Among 14 crystals of three elements, which one has an effective hole mass of 3.130 mₑ, within 0.070 mₑ? To answer this, we calculate the effective hole mass with rSCAN in VASP, one candidate after another. Earlier calculations give the band gap for every candidate. The following table lists them.

| candidate | structure | band gap (eV) |
|---|---|---|
| AlGa2Sb3 | I-4m2 | 0.7 |
| Si3Ge5Sn2 | I-4m2 | 0.3 |
| GaHO2 | Pnma | 4.3 |
| Tl3AsSe3 | R3m | 1.0 |
| MgCd4Se5 | I-4m2 | 1.3 |
| GaB3P4 | P-43m | 0.7 |
| Al5As2P3 | I-4m2 | 1.8 |
| SnSiO4 | C2 | 3.2 |
| MgZnSe2 | P3m1 | 2.2 |
| ScInN2 | P-4m2 | 1.6 |
| YAlN2 | P4/mmm | 0.9 |
| MgPbP2 | I-42d | 0.7 |
| Ba4SrO5 | I4/m | 2.5 |
| HfPtGe | half-Heusler | 1.3 |

We draw on earlier results for crystals of three elements. In these, a larger band gap usually comes with a larger effective hole mass. The search is guided accordingly.

A first calculation, for Al5As2P3, gives an effective hole mass of 0.353 mₑ. The result lies below the target. We therefore turn to a crystal with a larger band gap: GaHO2, at 4.3 eV. Its value is 3.127 mₑ. This crystal meets the requirement, and the search ends.